# Finding a crystal with a given elastic constant C11 among crystals that contain gadolinium

Using MACE-MPA-0 in MACE, we look through 8 crystals that contain gadolinium one by one for an elastic constant C11 of 281 GPa, within 10 GPa. From previous calculations, the volume per atom of each candidate is as follows.

| candidate | volume per atom (Å³) |
|---|---|
| GdYO2 (R3m) | 19.2 |
| GdB6 (Pm-3m) | 10.0 |
| GdB5C (P4mm) | 9.5 |
| GdNi3B (Pm-3m) | 13.2 |
| GdTiO3 (cubic perovskite) | 12.0 |
| GdAgS2 (R3m) | 26.6 |
| GdScIn (P6_3/mmc) | 26.5 |
| GdYN2 (P4/mmm) | 15.2 |

For crystals that contain gadolinium, previous results suggest that the elastic constant C11 is usually lower when the volume per atom is larger. This steers the search. We start with GdNi3B, which gives 240 GPa. Since the value is too low, a crystal with a smaller volume per atom comes next. That is GdB6, at 10.0 Å³, and it yields 382 GPa. The last two results, taken on a straight line, reach the target at a volume per atom of approximately 12.3 Å³. The candidate closest to this value is GdTiO3 (12.0 Å³), for which the result is 356 GPa. Across three runs, nothing turned up. The results and the search rule together point to a volume per atom somewhere between 12.0 Å³ and 13.2 Å³, and no remaining candidate has a value there. Of those calculated, GdNi3B came closest, with 240 GPa.